Calculations with PBEsol in VASP are used to identify the strain along [001] under uniaxial stress that brings the transverse strain of MgZn2O3 (Imm2) to -0.97 %, within 0.10 %. For this purpose, computations are limited to the values -2.4, -1.2, +1.2 and +2.4 %.

The first run, at -2.4 %, gives 1.04 %. It is known that a crystal that is stretched in one direction usually shrinks across it. As the value at this stage is too high, the search proceeds to -1.2 %, which gives 0.51 %. A linear estimate based on the last two results places the target near +2.2 %. The run is therefore made at +2.4 %, the closest available setting, and yields -1.02 %. The target is thereby reached within the tolerance, and the search closes after three runs.